Using PBEsol in the unnamed plane-wave code, we calculate the maximum atomic spin moment of 9 crystals of three elements one by one until one reaches 1.27 μB, within 0.10 μB.

Values of the mean nearest-neighbour distance for all candidates, known from earlier calculations, are given here.

| candidate | mean nearest-neighbour distance (Å) |
|---|---|
| Ti3VO8 (Immm) | 1.92 |
| BaMn2Pb2 (I4/mmm) | 2.92 |
| Fe12PdPt3 (I4/mmm) | 2.59 |
| Fe2RuSn (F-43m) | 2.62 |
| ZrCuF6 (Fm-3m) | 2.00 |
| MgCo3O4 (P4/mmm) | 2.06 |
| Nb3CrS6 (P6_322) | 2.39 |
| LuMnRh2 (Heusler) | 2.73 |
| CoIrW (Imma) | 2.52 |

For crystals of three elements, previous results suggest a simple guide: where the mean nearest-neighbour distance is larger, the maximum atomic spin moment is mostly larger as well. The candidates are picked with this in mind.

The first candidate is LuMnRh2, with a maximum atomic spin moment of 3.71 μB.

That is too high, so the next candidate has a smaller mean nearest-neighbour distance: MgCo3O4, with 2.06 Å. It gives 2.47 μB.

The value is too high. A smaller mean nearest-neighbour distance should help, so Ti3VO8 (1.92 Å) is next. Its result is 0.71 μB.

A linear estimate from the last two results places the target near a mean nearest-neighbour distance of 1.96 Å. The closest remaining candidate is ZrCuF6, at 2.00 Å. It gives 0.77 μB.

The search stops here without a result. Applied to the results so far, the rule used in this search narrows the mean nearest-neighbour distance of the wanted crystal to the interval from 2.00 Å to 2.06 Å. No untried candidate lies in that interval. The closest computed value is 0.77 μB, which is that of ZrCuF6.